Searching films that contain sulfur for a chosen ionisation energy

This example shows how to search 9 films that contain sulfur for an ionisation energy of 6.7 eV, to within 0.1 eV, by calculating the ionisation energy of one candidate at a time with r2SCAN+rVV10 in VASP 6.6.1. A separate method, PBEsol, was used to relax the crystal structures before these calculations were run. The table below lists the band gap of each candidate, taken from earlier calculations.

\begin{tabular}{lrrr}
\hline
candidate & crystal structure & film & band gap (eV) \\
\hline
Pb4TeSe2S(100) & I4/mmm & 15.4 Å & 0.54 \\
GaAgSeS(010) & Cc & 4.1 Å & 2.70 \\
BaSn2PbS4(010) & – & 12 Å, Pb at the surface & 2.06 \\
Sc2S3(010) & C2/m & 10.9 Å & 1.74 \\
Mg5TeS4(100) & I-4m2 & 6.2 Å & 2.32 \\
MgZn2S3(11-20) & R3m & 3.8 Å & 3.75 \\
Ge3TeSeS(010) & Cm & 4.0 Å & 1.16 \\
AgBiS2(11-20) & R-3m & 8.0 Å & 1.01 \\
Cd2SeS(110) & P4/mmm & 13.8 Å & 0.15 \\
\hline
\end{tabular}

For films that contain sulfur, earlier results suggest that the ionisation energy is mostly higher where the band gap is larger. This is our guide in choosing the next candidate. The first candidate is Sc2S3(010). Its ionisation energy comes out as 5.8 eV. Too low. Following the rule of thumb, we move to a larger band gap and try GaAgSeS(010) (2.70 eV), which gives 6.3 eV. A straight line through the last two results puts the target at a band gap of about 3.47 eV. Of the crystals left, MgZn2S3(11-20) comes nearest, with 3.75 eV, and it gives 6.7 eV. This is close enough, so this crystal is our answer after three runs.